At which biaxial strain in the (001) plane does ScTaFe3Pt3 (P-4m2) have a mean nearest-neighbour distance of 2.6905 Å? A deviation of up to 0.0007 Å is accepted. The search uses PET-OMat-S calculations run in UPET. The set of accessible settings is limited to -1, 0, +1 and +2 %.

The first setting is 0 %. It yields 2.6888 Å.

The current value is too low. It is known that stretching a crystal usually moves its atoms apart. The next setting is chosen on that basis. The run uses +1 %. It gives 2.6921 Å. Between 0 % and +1 % there is no further setting. Their results enclose the target of 2.6905 Å. Each result is outside the tolerance. The nearest is +1 %. It gives 2.6921 Å. The target would be reached at about +0.5 % on a straight line.